### Search for the strain along [100] under uniaxial stress that gives ZrVC2 (C2/m) a target uniaxial stress

The question is at which strain along [100] under uniaxial stress the uniaxial stress of ZrVC2 (C2/m) reaches 2.59 GPa, within 0.50 GPa. Calculations with PET-OMat-S in UPET answer it. Runs are possible only at the following settings: -1.6, -0.8, +0.8 and +1.6 %.

At -0.8 %, the first run gives -2.75 GPa. Status: the value is too low. Known relation: more stretching needs more tensile stress. Next setting: +0.8 %. Result: 2.72 GPa.

This matches the target of 2.59 GPa closely enough. The search ends. By interpolation, the setting for exactly 2.59 GPa is about +0.762 %.